**Finding the biaxial strain in the (001) plane that gives Si3GeO8 (C2) a set band gap**

Find, with PBE in GPAW, the biaxial strain in the (001) plane that gives Si3GeO8 (C2) a band gap of 4.40 eV within 0.01 eV. Runs can be made at 0, +1.5, +3 and +4.5 % only.

The first run, at 0 %, gives 4.51 eV. Since the first run, at an end setting, already gave a value that is too high, only one side is left. Next: +3 %, giving 4.41 eV. The answer is +3 %, where the value is 4.41 eV, found in two runs.